**A target density among crystals with the half-Heusler structure that contain cobalt**

The aim is to find, among 9 crystals with the half-Heusler structure that contain cobalt, a crystal whose density comes to 4.33 g/cm³ within 0.20 g/cm³. The density of one candidate at a time is calculated with SevenNet-l3i5 in SevenNet.

The following table lists the candidates together with their mean atomic masses, which were available beforehand.

| candidate | mean atomic mass (u) |
|---|---|
| VCoSi | 46.0 |
| TiCoBi | 105.3 |
| CoMoSi | 61.0 |
| CoPtSi | 94.0 |
| TaCoSi | 89.3 |
| AlCoAg | 64.6 |
| NbCoSi | 60.0 |
| TiAlCo | 44.6 |
| MnCoTe | 80.5 |

In earlier results for crystals with the half-Heusler structure that contain cobalt, a higher density mostly appears together with a higher mean atomic mass, and the search used this relation to decide which candidates to calculate. For TaCoSi, the first crystal tried, the result is 9.82 g/cm³. To bring the value down, the search turns to TiAlCo, which has a lower mean atomic mass of 44.6 u. Its result is 4.40 g/cm³. At 4.40 g/cm³, the result for TiAlCo is close enough to 4.33 g/cm³, and the search stops after two runs.